Our goal is a band gap of 3.089 eV for In3Se2S (single layer), within 0.030 eV, and the setting we can change is the share of In replaced by Ga. We find it by running HSE06@PBE calculations in GPAW. These calculations did not relax the structures themselves. The structures had already been relaxed with PBEsol. Only the following settings are open to us for calculations: 0, 33.3, 50, 83.3 and 100 %. Any answer must come from one of these.

The search starts at 50 %, where the result is 2.649 eV. We are too low so far. A single run does not show which way to go, so a second run at 0 % is needed. It gives 2.559 eV. The last step went the wrong way, so the next run is at 83.3 %, on the other side. It gives 2.826 eV. We moved in the right direction, but not far enough. So we go on to 100 % and get 3.084 eV. This is within the tolerance, so we stop. In total the search needed four runs.